Searching crystals that contain oxygen for a wanted minimum direct gap

Goal: a minimum direct gap of 1.21 eV, within 0.20 eV, among 11 crystals that contain oxygen. Method: PBEsol+D3(BJ) in Quantum ESPRESSO, applied to one candidate after another. We already know the mean atomic mass of every candidate. It is listed below:

```
candidate         structure  mean atomic mass (u)
SrGeO3     cubic perovskite                 41.65
Cd4SiGeO8              P3m1                 48.45
SrO               rock salt                 51.81
Na3ClO                Pm-3m                 24.08
SiO2                 rutile                 20.03
SiO2                   Ama2                 20.03
Al4CN2O               I-42m                 20.49
InCuO2                 R-3m                 52.59
Mg3ZnO4               Pm-3m                 25.29
MgO               rock salt                 20.15
BPO4                    I-4                 17.63
```

Earlier results on crystals that contain oxygen help here. Where the mean atomic mass is higher, the minimum direct gap is mostly smaller. The next candidate is chosen on this basis.

First candidate: Al4CN2O, with a minimum direct gap of 2.39 eV. Above the target, so we move to a higher mean atomic mass. Mg3ZnO4 (25.29 u) yields 3.62 eV. This goes against the rule of thumb: Mg3ZnO4 lies further from the target. The mean atomic mass alone does not decide the outcome. We go on. We are above the target. We pick a crystal with a higher mean atomic mass. That is SrGeO3, with 41.65 u, and it gives 1.26 eV. The target was 1.21 eV. This crystal meets it, so the search stops here.